The task is to determine the share of Os replaced by Co that brings the volume per atom of AlOs (CsCl type) to 11.7 Å³ within 0.1 Å³. All runs use LDA in GPAW. Only the settings 0, 25, 50, 75 and 100 % can be run.

Run 1 at 100 %: 11.0 Å³. First run at an extreme setting: value too low. Remaining settings are all on one side. Next run: 75 %, result 11.7 Å³. This satisfies the tolerance, so no further runs are needed. Total: two runs.